I wanted to find, among 11 crystals that contain gallium, one with a band gap of 4.789 eV give or take 0.080 eV. Each candidate was calculated in turn with TASK in GPAW. The structures were relaxed beforehand with PBE, not with the method used for these values.

These are the candidates and their mean atomic mass, which I already had.

```json
[
  {"candidate": "Ga7Sb3P4", "structure": "Cm", "mean atomic mass (u)": 70},
  {"candidate": "GaInSbAs", "structure": "Cm", "mean atomic mass (u)": 95},
  {"candidate": "GaN", "structure": "rock salt", "mean atomic mass (u)": 42},
  {"candidate": "AlGaO3", "structure": "Cm", "mean atomic mass (u)": 29},
  {"candidate": "Ga4Tl4Te6SeS", "structure": "Amm2", "mean atomic mass (u)": 123},
  {"candidate": "Ga4As3F3", "structure": "C2", "mean atomic mass (u)": 56},
  {"candidate": "Al2Ga2AsP3", "structure": "Cm", "mean atomic mass (u)": 45},
  {"candidate": "AlGa2In2N5", "structure": "C222_1", "mean atomic mass (u)": 47},
  {"candidate": "GaN", "structure": "wurtzite", "mean atomic mass (u)": 42},
  {"candidate": "AlGaIn2S6", "structure": "R3", "mean atomic mass (u)": 52},
  {"candidate": "AlGa2InP4", "structure": "P-42m", "mean atomic mass (u)": 51}
]
```

Among crystals that contain gallium, a higher mean atomic mass has mostly gone with a smaller band gap in earlier results. I relied on that when picking candidates.

The first run, on AlGa2InP4, gives 2.254 eV. That is too low. The next candidate has a lower mean atomic mass. It is AlGaO3, at 29 u, and it gives 4.821 eV. That matches 4.789 eV, so this is the crystal I was after, found in two runs.